Looking for the share of Co replaced by Rh that puts the longitudinal speed of sound of Al2CoRu (P4/mmm) at 6.90 km/s to within 0.02 km/s, using r2SCAN calculations in the unnamed code. The available settings are limited to 0, 33.3, 66.7 and 100 %, and the answer must be sought among these.

Run 1 at 33.3 % gives 7.08 km/s.

Too high so far. To see which direction helps, a second run at 100 %: 6.89 km/s. That meets the target: 100 % gives 6.89 km/s, after two runs.